For CdSe (zinc blende), we look for the thickness of a film with (110) faces at which the electron affinity comes to 4.221 eV, allowing 0.020 eV either way. We use revPBE in GPAW 26.7.0 for each calculation. Before these calculations, the crystal structures had been relaxed with a different method, PBE. We can only run the calculations at the following settings: 6.6, 8.8, 11 and 13.2 Å. Values in between are not available.

The calculation at 13.2 Å comes first and gives 4.429 eV. Here is what we know so far: the first run used the end of the range, and its value is too high. The remaining settings all lie on one side of it. Trying 11 Å next, we get 4.319 eV. We moved in the right direction, but not far enough yet. The next run is at 8.8 Å, and it gives 4.231 eV. That is close enough to the target of 4.221 eV, so the search stops here after three runs.